### Hunting for a particular elastic constant C12 among crystals that contain carbon

The task is to find, among 11 crystals that contain carbon, one with an elastic constant C12 of 72.82 GPa, give or take 4.00 GPa. Candidates are calculated one by one with PET-OMat-S in UPET.

Here are the candidates alongside their formation energy, as found in earlier calculations.

```json
[
  {"candidate": "TiCrAlC", "structure": "P6_3mc", "formation energy (eV/atom)": -0.48},
  {"candidate": "Mg6Zn2CN", "structure": "P4/mmm", "formation energy (eV/atom)": -0.10},
  {"candidate": "HfTiC2", "structure": "P4/mmm", "formation energy (eV/atom)": -0.87},
  {"candidate": "HfTiAl3C4", "structure": "P-6m2", "formation energy (eV/atom)": -0.48},
  {"candidate": "Hf2Ti2C3N", "structure": "R-3m", "formation energy (eV/atom)": -1.17},
  {"candidate": "SiGe3C", "structure": "R3m", "formation energy (eV/atom)": 0.46},
  {"candidate": "TaNbC2", "structure": "P4/mmm", "formation energy (eV/atom)": -0.58},
  {"candidate": "Ge7C5", "structure": "R3", "formation energy (eV/atom)": 0.54},
  {"candidate": "Nb2AlC", "structure": "P6_3/mmc", "formation energy (eV/atom)": -0.53},
  {"candidate": "HfTi2C2N", "structure": "P-3m1", "formation energy (eV/atom)": -1.21},
  {"candidate": "Ti2Mo2CN3", "structure": "P3m1", "formation energy (eV/atom)": -0.80}
]
```

Earlier results for crystals that contain carbon show that those with a higher formation energy mostly have a lower elastic constant C12, which helps to guide the choice. For TaNbC2, the first crystal calculated, the elastic constant C12 is 248.25 GPa. The last result is too high. Going to a higher formation energy means SiGe3C, with 0.46 eV/atom, and its result is 43.63 GPa. Since the value is below the target, a crystal with a lower formation energy comes next. Mg6Zn2CN, whose formation energy is -0.10 eV/atom, yields 39.73 GPa. The result for Mg6Zn2CN is further from the target than before, against the rule of thumb, which means the formation energy does not tell the whole story. The search goes on regardless. Since the value is below the target, a crystal with a lower formation energy comes next. TiCrAlC, whose formation energy is -0.48 eV/atom, yields 55.96 GPa. Too low, so we turn to a lower formation energy, choosing Nb2AlC (-0.53 eV/atom), which gives 73.18 GPa. That settles it: this is the crystal that meets the target of 72.82 GPa.